Search among crystals that contain hafnium for a set band gap

Goal: among 14 crystals that contain hafnium, find one with a band gap of 2.157 eV (tolerance 0.100 eV). Each candidate is calculated separately in GPAW 26.7.0 at the PBE level.

Listed here: formation energy for every candidate, taken from earlier calculations.

```
candidate           formation energy (eV/atom)
HfMn (WC type)                            0.27
BaSc2HfO6 (P4/mmm)                       -2.84
ZrHf2SnO8 (Pmm2)                         -2.93
Hf2SiGeO8 (Cmm2)                         -2.64
Hf2FeCuO6 (R3)                           -2.26
ZrHf3N4 (Imm2)                           -1.67
HfTiPb2O6 (I4/m)                         -2.37
ZrHfPb2O6 (P4mm)                         -2.48
HfGe (NiAs type)                         -0.48
HfTa5N6 (P-6m2)                          -1.14
ZrHfTi2O8 (Cmm2)                         -3.19
HfSi2SnO8 (I-4m2)                        -2.56
HfMo (Cmmm)                               0.10
HfW2Mo3C6 (P3m1)                         -0.17
```

Earlier results for crystals that contain hafnium show that those with a higher formation energy mostly have a smaller band gap. This guides the choice.

Beginning with HfGe gives 0.000 eV. The result is below target. Next comes HfSi2SnO8, whose formation energy is lower at -2.56 eV/atom, and it gives 2.663 eV. The last two results, joined by a straight line, point to a formation energy of about -2.16 eV/atom. Taking Hf2FeCuO6, at -2.26 eV/atom, gives 0.191 eV. By a straight-line estimate the target lies at a formation energy of about -2.50 eV/atom. Next is ZrHfPb2O6 (-2.48 eV/atom), the closest left: 2.197 eV. Match found. The search ends with this crystal.